Crystals of space group P3m1: search for a crystal with the required minimum direct gap

The task was to find which of 14 crystals of space group P3m1 has a minimum direct gap of 1.9 eV, within 0.1 eV. The minimum direct gap was calculated for one candidate at a time with PBE+D3 in CP2K. The geometries used were taken from prior relaxations with PBEsol. Known values of the mean atomic mass for the candidates are tabulated below.

| candidate | mean atomic mass (u) |
|---|---|
| Ga3AlAs4 | 66.98 |
| AlGa2P3 | 43.23 |
| Zn2SeS | 60.45 |
| CaZnCdO3 | 44.31 |
| AlB2N3 | 15.10 |
| Al2InP3 | 43.62 |
| KLiS2 | 27.54 |
| AlGa2As3 | 65.20 |
| AlGa2N3 | 34.74 |
| Ga8As7P | 69.58 |
| Ga3AlN4 | 36.52 |
| InAlN2 | 42.45 |
| MgZnCdO3 | 41.68 |
| Si4GeC5 | 24.50 |

For crystals of space group P3m1, earlier results indicated that the minimum direct gap was mostly smaller where the mean atomic mass was higher. The search made use of this.

The first candidate was Ga8As7P, with a minimum direct gap of 0.6 eV. To bring the value up, a lower mean atomic mass was needed. Al2InP3, at 43.62 u, was calculated and returned 1.9 eV. This crystal matched the requirement, and the search ended after two runs.